**Crystals that contain scandium: locating a crystal with a chosen mean nearest-neighbour distance**

We look among 12 crystals that contain scandium for one with a mean nearest-neighbour distance of 2.1490 Å, within 0.0300 Å. The mean nearest-neighbour distance is calculated for one candidate at a time, with PET-OMAD-S in UPET. We already know the mean atomic mass of all candidates. The table shows it.

```
candidate   structure  mean atomic mass (u)
Ba2ScSbS6       Fm-3m                    63
YSc2Ga2N5         R3m                    39
Sc7BN8           Cmmm                    27
Sc7GaN8         P-6m2                    31
ScAlGaInN4         P1                    39
Sc3In2N5         R-3m                    43
ScAlInAs3        Imm2                    69
ScTlSe2          R-3m                   102
LuScIn2N4          Cm                    63
ScAlO3            R32                    24
ScAlP2           P3m1                    33
Sc3AlGa2N6       C2/m                    32
```

Earlier results for crystals that contain scandium show that a higher mean atomic mass mostly goes with a larger mean nearest-neighbour distance. This guides the choice.

A first calculation, for Ba2ScSbS6, gives 2.6725 Å. Since the value is too high, we try ScAlO3. Its mean atomic mass of 24 u is lower. The result is 1.9559 Å. By a straight line through the last two points, the target lies near a mean atomic mass of 35 u. We take ScAlP2, with 33 u, and obtain 2.4131 Å. Linear estimate: a mean atomic mass of about 28 u. Nearest remaining candidate: Sc7BN8, at 27 u. Result: 2.1316 Å. The result is close enough to 2.1490 Å, so this is the crystal looked for.